**Finding a wanted band gap among crystals that contain sulfur**

Among 10 crystals that contain sulfur, one with a band gap of 1.214 eV is sought. The tolerance is 0.030 eV. Candidates are calculated one after the other with revPBE+D3(BJ) in GPAW. The geometries were not relaxed in these runs. They had been relaxed with PBE+D3(BJ) before.

Each candidate's mean atomic mass is given in the following table.

| candidate | structure | mean atomic mass (u) |
|---|---|---|
| SnSeS | C2/m | 76.58 |
| In2SeS | P3m1 | 85.17 |
| InS | P6_3/mmc | 73.44 |
| Sb4SeS5 | Cm | 72.63 |
| Sn2SeS3 | P2_1/m | 68.76 |
| Sb2TeSeS | R3m | 96.43 |
| GaIn3Se3S | P3m1 | 85.39 |
| GaInS2 | R3m | 62.17 |
| Bi2Sb2Te2SeS3 | Cm | 109.18 |
| SnS2 | CdI2 type | 60.94 |

Among crystals that contain sulfur, a higher mean atomic mass mostly goes with a smaller band gap. Earlier results show this. The choice of candidate follows from it. The opening candidate is GaIn3Se3S, with a result of 0.545 eV. The result is too low. Next comes GaInS2, with a lower mean atomic mass of 62.17 u. Its value is 1.006 eV. The value falls short. A lower mean atomic mass should help. SnS2 has 60.94 u and gives 1.299 eV. In total, three runs were made. None produced the wanted crystal. Judging by the results and the guiding rule, the mean atomic mass sought lies between 60.94 u and 62.17 u. No remaining candidate has a mean atomic mass in that span. The closest value, 1.299 eV, belongs to SnS2.